# Screening crystals that contain zinc for a target band gap

Target: a band gap of 1.93 eV, within 0.06 eV. Candidates: 11 crystals that contain zinc. Method: PBE+U in Quantum ESPRESSO, one candidate at a time. Structure relaxation was done with PBEsol prior to the calculations listed here.

Known mean atomic mass of each candidate:

```
candidate          mean atomic mass (u)
MgZn2Se3 (I-4m2)                     65
MgZn2O3 (I-4m2)                      34
CdZnS2 (P3m1)                        60
Zn3AlInO6 (R3m)                      39
ZnCdHgS3 (P3m1)                      79
Zn2Cd2SeS3 (P3m1)                    66
ZnO (rock salt)                      41
Zn4SeS3 (P-43m)                      55
Mg4ZnCdO6 (P-3m1)                    31
ZnCdO2 (P-4m2)                       52
Zn2SeS (P-4m2)                       60
```

The search relies on a rule for crystals that contain zinc. From earlier results, those with a higher mean atomic mass mostly show a smaller band gap.

The first candidate is Mg4ZnCdO6. Its band gap comes out as 2.42 eV. Too high. We pick a candidate with a higher mean atomic mass, ZnO (41 u). The result is 1.28 eV. The last two results give a linear estimate: a mean atomic mass of about 35 u. Of the candidates left, MgZn2O3 is closest, at 34 u. It gives 1.93 eV. The search is complete. This is the crystal it was looking for.